Among 10 crystals of space group I4/mmm, the search is for a crystal with a Debye temperature of 447.9 K, allowing 10.0 K. Each candidate's Debye temperature is computed in turn with PET-OMAD-S in UPET. The table below gives the known mean atomic mass of every candidate.

| candidate | mean atomic mass (u) |
|---|---|
| Ba2Hg | 158.4 |
| Cs2HgO2 | 99.7 |
| Ca4CCl4 | 34.9 |
| YSc2InN4 | 43.7 |
| Ti2Zn5Ir | 76.9 |
| TiAl4 | 31.2 |
| LiNi2P2 | 37.3 |
| TlPd3 | 130.9 |
| K2HgO2 | 62.2 |
| Rb2HgO2 | 80.7 |

Among crystals of space group I4/mmm, previous calculations indicate that a higher mean atomic mass usually goes with a lower Debye temperature. This trend informs which candidate to examine next.

Calculated first, Ti2Zn5Ir has a Debye temperature of 303.3 K. Since the value is too low, the next candidate should have a lower mean atomic mass. Ca4CCl4, with 34.9 u, gives 383.5 K. Too low, then. Moving to a lower mean atomic mass leads to TiAl4 (31.2 u), for which the calculation returns 452.5 K. The result identifies this crystal as the one sought, which concludes the search.